# A target formation energy among crystals of space group Cm that contain selenium

We search among 11 crystals of space group Cm that contain selenium for one with a formation energy of −0.631 eV/atom within 0.040 eV/atom, computing one candidate at a time with r2SCAN+D3(BJ) in VASP 6.6.1.

Before the search starts, we list the volume per atom of each candidate from earlier calculations.

```
candidate    volume per atom (Å³)
W3SeS5                     18.426
ScSb3Te2Se4                28.154
Bi2As4Te8Se                29.770
Ga8Se5S3                   23.435
W2MoSe2S4                  18.801
Sb4Te2Se3S                 28.334
Zr2Se3S                    24.882
Ta4Se5S3                   21.304
W4Te3Se5                   22.489
Sb4As2Te3Se                29.431
W3Se5S                     20.176
```

The choice follows a trend seen in earlier results for crystals of space group Cm that contain selenium. Those with a larger volume per atom mostly also have a higher formation energy.

1. We start with Ta4Se5S3. The calculation gives −1.057 eV/atom.
2. Too low. Next comes Ga8Se5S3, with a larger volume per atom of 23.435 Å³. We obtain −0.727 eV/atom.
3. Drawing a straight line through the last two results, we expect the target at a volume per atom of about 24.055 Å³. The nearest candidate left is Zr2Se3S (24.882 Å³), which yields −1.650 eV/atom.
4. With Zr2Se3S we move away from the target despite its volume per atom. We keep searching. To raise the result, we pick Bi2As4Te8Se, whose volume per atom is larger at 29.770 Å³. The calculation gives −0.081 eV/atom.
5. The last two results define a line that meets the target at a volume per atom of roughly 28.057 Å³. We choose ScSb3Te2Se4, with 28.154 Å³, and get −0.649 eV/atom.

That is within the tolerance, so the search has found its crystal.